Here I determine the share of Ge replaced by Si at which Ge (diamond) reaches a density of 5.3 g/cm³, within 0.1 g/cm³, by calculation with Tersoff in LAMMPS. Only the following settings can be computed: 0, 12.5, 50, 87.5 and 100 %.

A first run at 50 % yields 3.9 g/cm³. Too low. I need a second run to see which way to move, and at 12.5 % I obtain 5.0 g/cm³.

I draw a straight line through the last two results. It meets the target near 2 %, so I run at 0 %, the closest setting, and get 5.3 g/cm³. That is close enough to the target of 5.3 g/cm³, and I stop.